### The effective hole mass across crystals that contain lutetium and the search for a desired value

To identify, among 10 crystals that contain lutetium, a crystal with an effective hole mass of 0.843 mₑ to within 0.030 mₑ, PBE calculations in FLEUR MaX-R8.1 are carried out for one candidate after another. The calculations start from structures that had been relaxed with PBEsol. For each candidate the band gap has been computed before, and the results are set out here.

| candidate | structure | band gap (eV) |
|---|---|---|
| LaLuO3 | P6_3/mmc | 3.3 |
| LuYO3 | I4/mcm | 1.9 |
| LuScAl2O6 | P-3m1 | 4.0 |
| Lu3InN4 | C2/m | 0.9 |
| LaLuO3 | I4/mcm | 2.3 |
| KLuS2 | R-3m | 2.2 |
| RbLuS2 | R-3m | 2.2 |
| LuYAl2O6 | P4/mmm | 3.0 |
| RbLuAsI | R3m | 2.0 |
| LuAlO3 | P6_3/mmc | 3.5 |

Among crystals that contain lutetium, a larger band gap has generally gone together with a larger effective hole mass in earlier results. The search makes use of this.

1. We begin with LaLuO3 (P6_3/mmc), which gives 2.600 mₑ.
2. To lower the result, a candidate with a smaller band gap is needed, and Lu3InN4 (0.9 eV) is calculated next, giving 0.573 mₑ.
3. To raise the result, a candidate with a larger band gap is needed, and LuYO3 (1.9 eV) is calculated next, giving 0.862 mₑ.

This crystal therefore meets the requirement, and the search is complete.